Problem: at which share of Se replaced by Br does the density of states near the Fermi level of Pt3Se4S2 (P3m1) reach 0.44 states/eV per atom, within 0.01 states/eV per atom? We answer this with PBE+D3(BJ) calculations in the unnamed plane-wave code. Calculations are available only at the following settings: 0, 3.57, 6.25 and 25 %.

We begin at 3.57 % and obtain 0.25 states/eV per atom. So far the value is below the target. A second point at 6.25 % gives 0.26 states/eV per atom. Moving further in the same direction, to 25 %, we obtain 0.44 states/eV per atom. Since this result is within the tolerance of the target, no further run is needed.